Finding the biaxial strain in the (0001) plane that gives GaIn5P6 (P3m1) a target mean nearest-neighbour distance

For GaIn5P6 (P3m1), the biaxial strain in the (0001) plane is sought at which the mean nearest-neighbour distance comes to 2.520 Å (within 0.002 Å). Calculations with PBEsol in Quantum ESPRESSO 7.5 were used for this. Runs can only be performed at the following settings: -2, -1, 0, +1 and +2 %.

Starting at −2 %, the result is 2.472 Å.
The value so far is too low. Since stretching a crystal usually moves its atoms apart, the next run uses 0 %, which gives 2.496 Å.
A linear estimate from the last two runs puts the target at about +2.0 %. The closest setting available, +2 %, was used and gives 2.519 Å.
This falls within the tolerance, so the search is complete after three runs.

All runs described above are listed below in the order in which they were carried out.

| strain (%) | mean nearest-neighbour distance (Å) |
|---|---|
| −2 | 2.472 |
| 0 | 2.496 |
| 2 | 2.519 |